Our target is a density of 8.65 g/cm³ for TiCo2Sn (Heusler), with a tolerance of 0.01 g/cm³. The quantity to vary is the pressure. Calculations are done with MACE-MPA-0 in MACE. Only the settings 0, 1.5, 3 and 4.5 GPa are available for the calculations.

A first calculation at 1.5 GPa yields 8.58 g/cm³. We have a value that is too low. It is known that pressure raises the density. That points the search toward 4.5 GPa. With 4.5 GPa we obtain 8.73 g/cm³. From the last two points, a straight line predicts the target at roughly 2.9 GPa. We choose 3 GPa, which is closest. The result is 8.65 g/cm³. That is close enough to 8.65 g/cm³. No further run is needed.